Screening crystals that contain sulfur for a target formation energy

The question is which of 11 crystals that contain sulfur reaches a formation energy of -0.451 eV/atom, with a tolerance of 0.040 eV/atom. Candidates are calculated individually with PBEsol in SIESTA.

The following values of the volume per atom come from earlier calculations on the candidates.

| candidate | structure | volume per atom (Å³) |
|---|---|---|
| Ta2S5 | Pmm2 | 21.97 |
| Mg4SnSe3S2 | R-3m | 20.80 |
| NaCu4S4 | P-3m1 | 16.37 |
| GaInS3 | R3c | 20.15 |
| Mg4Zn4Se3S5 | R3m | 22.63 |
| Ti3CoS6 | R-3 | 15.73 |
| MoSnTe2S2 | Imm2 | 27.77 |
| SnSeS | Cm | 24.95 |
| CdHg4Te4S | Imm2 | 33.16 |
| TiPbS4 | Cmmm | 22.99 |
| InAgTeS | R3m | 22.89 |

To steer the search, the trend from earlier results for crystals that contain sulfur is used. Where the volume per atom is larger, the formation energy is mostly higher as well. The first candidate is Ti3CoS6, with a formation energy of -1.380 eV/atom. Since the value is below the target, a crystal with a larger volume per atom is chosen next. This is MoSnTe2S2 (27.77 Å³), which gives -0.338 eV/atom. Joining the two most recent results by a straight line indicates a volume per atom of about 26.46 Å³. Among those left, SnSeS (24.95 Å³) lies nearest and gives -0.462 eV/atom. This is within the tolerance. The search ends after three runs with this crystal.